Selecting from crystals that contain potassium a crystal of given band gap

The question here is which of 14 crystals that contain potassium has a band gap of 2.2 eV, within 0.3 eV. The band gap is calculated with PBE0@PBE in GPAW, for one candidate at a time. The crystal structures used here had been relaxed beforehand with PBEsol. For guidance we have the mean atomic mass of each candidate, which is known in advance and given in the following table.

```
candidate          structure  mean atomic mass (u)
K2TaNbO6                  Pm                    45
K2Sn2O3                 R-3m                    52
KYHf2S6                 Amm2                    68
K6BiSbO8                  P2                    43
K5PS4Cl2                Amm2                    35
K4ICl3                 Pm-3m                    49
K2Te            antifluorite                    69
KBe2BO3F2                R32                    17
K2BrCl                P4/mmm                    48
KClO4               P4_2/nmc                    23
KNa3F4                 Pm-3m                    23
KLiTaNbSe6                R3                    79
CsKMgS2                P-4m2                    52
KBaH3       cubic perovskite                    36
```

Earlier results for crystals that contain potassium show that those with a higher mean atomic mass mostly have a smaller band gap. This guides the choice among the candidates.

1. Taking KBaH3 as the first candidate, we obtain a band gap of 3.5 eV.
2. Since the result exceeds the target, we turn to a higher mean atomic mass and take K2TaNbO6, with 45 u, which gives 4.5 eV.
3. The result for K2TaNbO6 departs from the target, against the rule of thumb, which makes clear that the mean atomic mass is not all that counts. The search proceeds nonetheless. To bring the result down, a crystal with a higher mean atomic mass is chosen, namely KYHf2S6 at 68 u, and it yields 2.3 eV.

With this value inside the tolerance, the crystal in question has been found.